The question for Ti (hcp) is at which pressure its lattice parameter c reaches 4.5881 Å, within 0.0030 Å. We answer it with optB88-vdW calculations in VASP. The calculations can be done at 0, 1.5, 3 and 4.5 GPa and at no other settings.

The first run, at 3 GPa, gives 4.5785 Å. Our current value was too low. Physics helps here: pressure usually shortens the lattice parameters. That fixes the side of the next setting, 0 GPa, and the run there gave 4.6136 Å. Drawing a straight line through the last two results puts the target at roughly 2.2 GPa. The next run was therefore at 1.5 GPa, the nearest available setting, and gives 4.5954 Å. The search ends without a match. The target, 4.5881 Å, falls between the results for the neighbouring settings 1.5 GPa and 3 GPa, and both lie outside the tolerance. We report 1.5 GPa, with 4.5954 Å, as the closest. A linear interpolation suggests the target would be reached at about 2.1 GPa.

The table below lists all runs described above, in the order in which they were made.

| pressure (GPa) | c (Å) |
|---|---|
| 3 | 4.5785 |
| 0 | 4.6136 |
| 1.5 | 4.5954 |